### Mean nearest-neighbour distance of MgGa2O4 (spinel) as a function of pressure

Question: at which pressure does the mean nearest-neighbour distance of MgGa2O4 (spinel) reach 2.008 Å, within 0.001 Å? Answered by calculations with PBE in CP2K. Restriction: the setting is limited to 0, 1.5, 3 and 6 GPa.

First run, at 0 GPa: 2.015 Å.

The value so far is too high. Since pressure usually brings the atoms closer together, the next setting is 1.5 GPa, on the side this indicates. It gives 2.008 Å. The result lies within the tolerance around the target 2.008 Å. The search stops after two runs.